This search varies the strain along [110] under uniaxial stress for LaNi2P2 (I4/mmm). The target is a density of 6.851 g/cm³, give or take 0.004 g/cm³. The calculations use PBE in VASP. Calculations can be done for -2, -1, 0, +1 and +2 % and for no other setting.

We start at 0 %. The result is 6.812 g/cm³. The value so far is too low. We know that stretching a crystal usually lowers its density. This points to -1 % as the next setting. It gives 6.834 g/cm³. A straight line through the last two runs reaches the target at about -1.8 %. The nearest available setting is -2 %. It gives 6.852 g/cm³. This result meets the target. The search stops after three runs.

The table gives each run in the sequence in which it was done.

```
strain (%),density (g/cm³)
0,6.812
-1,6.834
-2,6.852
```